**Search among crystals that contain lithium for a given minimum direct gap**

Among 8 crystals that contain lithium, which one reaches a minimum direct gap of 3.45 eV within 0.10 eV? PBEsol calculations in Elk test one candidate at a time. Structural relaxation preceded these calculations and used LDA. Known values of the mean atomic mass for all candidates:

| candidate | structure | mean atomic mass (u) |
|---|---|---|
| KLi2BN2 | I4/mmm | 15.30 |
| CsLiO | P6_3/mmc | 51.95 |
| LiICl2 | R-3m | 51.19 |
| NaLi2Bi | Heusler | 61.46 |
| LiZnAs | half-Heusler | 49.08 |
| LiZnP | half-Heusler | 34.43 |
| NaLi2As | Heusler | 27.95 |
| LiZnN | half-Heusler | 28.78 |

Earlier results for crystals that contain lithium show that those with a higher mean atomic mass mostly have a smaller minimum direct gap. This guides the choice among the candidates.

The first candidate is LiZnP, with a minimum direct gap of 1.82 eV. The result is too low. A crystal with a lower mean atomic mass follows, NaLi2As at 27.95 u, and gives 1.91 eV. Too low, so the search moves to a lower mean atomic mass. The choice is KLi2BN2, with 15.30 u, which gives 4.00 eV. The search ends without a match. From the results so far and the rule that guided the search, the wanted crystal should have a mean atomic mass between 15.30 u and 27.95 u, yet no untried candidate falls in that range. The closest result was 4.00 eV, for KLi2BN2.